**Selection of a crystal from crystals of two elements by its density**

Target: a density of 5.254 g/cm³, within 0.200 g/cm³. Candidates: 12 crystals of two elements. Each is calculated in turn with PBEsol+D3 in GPAW. The following table gives each candidate with its mean atomic mass, known beforehand.

```
candidate    structure  mean atomic mass (u)
ZnS        zinc blende                 48.72
ZnO        zinc blende                 40.69
ZnSe       zinc blende                 72.18
AlAs       zinc blende                 50.95
BeTe       zinc blende                 68.31
TlO             I4/mmm                110.19
AlN        zinc blende                 20.49
GeC3             P-4m2                 27.17
Bi2Te3            R-3m                160.15
CuSe          P4_2/mmc                 71.26
AlCl3             C2/m                 33.33
ZnTe            P6_3mc                 96.49
```

Guide for the search: earlier results for crystals of two elements. In these, the density is mostly higher where the mean atomic mass is higher. The first calculation is for ZnO. The result is 5.796 g/cm³. The value lies above the target. So the next candidate should have a lower mean atomic mass. GeC3 is chosen, at 27.17 u. Its result is 5.298 g/cm³. This crystal is the one sought. The search ends after two runs.